**Finding the pressure at which BN (zinc blende) reaches a target volume per atom**

The aim of this search is to find the pressure at which the volume per atom of BN (zinc blende) reaches 5.88 Å³, within 0.01 Å³. Each setting is checked by a calculation with PBE in GPAW. Runs are possible only at the following settings: 0, 2, 4, 6 and 8 GPa.

The search begins at 0 GPa, where the calculation gives 5.94 Å³.
It is known that pressure lowers the volume per atom. With the value so far too high, the workflow continues on the side this indicates and calculates 2 GPa, which yields 5.91 Å³.
A linear estimate based on the last two runs gives about 4.0 GPa, and the run at the nearest available setting, 4 GPa, results in 5.88 Å³.
The result is within the tolerance, so the workflow accepts it and stops the search.

For reference, the runs described so far are listed below in the order in which they were performed.

| pressure (GPa) | volume per atom (Å³) |
|---|---|
| 0 | 5.94 |
| 2 | 5.91 |
| 4 | 5.88 |